At what biaxial strain in the (111) plane does the density of AlSb (zinc blende) reach 4.28 g/cm³, within 0.01 g/cm³? We answer this with r2SCAN calculations in VASP. Only a fixed set of settings can be run: -2, -1, 0, +1 and +2 %.

First run: at -1 %, we get 4.24 g/cm³. The last value was too low. Since stretching a crystal usually lowers its density, the right move is toward -2 %. The result there is 4.30 g/cm³. Neither -2 % nor -1 % gives a result within the tolerance. These two settings sit next to each other, and 4.28 g/cm³ lies between what they give. So there is no setting left to try. The nearest result comes from -2 %: 4.30 g/cm³. Joining the two results with a straight line gives about -1.7 % for the target.